We calculate the minimum direct gap of 12 crystals of three elements one by one with HSEsol in VASP 6.6.1 until one lands within 0.10 eV of 0.69 eV. The crystal structures come from an earlier relaxation with rev-vdW-DF2.

The mean atomic mass is known beforehand for each candidate:

```
candidate  structure  mean atomic mass (u)
AlSiTe          R-3m                  60.9
W4Te7Se         P3m1                 142.3
GaInSe2           Cm                  85.6
TiPtS4          P2/m                  61.9
PbTiO3          P4mm                  60.6
TlAuI4        P2_1/c                 151.5
GeSnS2        Pmn2_1                  63.9
FePS3           C2/m                  36.6
PbSb2Te4        R-3m                 137.3
ZnSnSe2        P-6m2                  85.5
GaInS2            Cm                  62.2
MgPb3O4         I4mm                  88.7
```

For crystals of three elements, earlier results link a higher mean atomic mass to a smaller minimum direct gap in most cases, and the search follows this trend.

The first calculation, for PbTiO3, returns a minimum direct gap of 3.54 eV.

Above target. Next comes TlAuI4, with a higher mean atomic mass (151.5 u), and the result is 0.70 eV.

This crystal meets the target of 0.69 eV, so the search ends after two runs.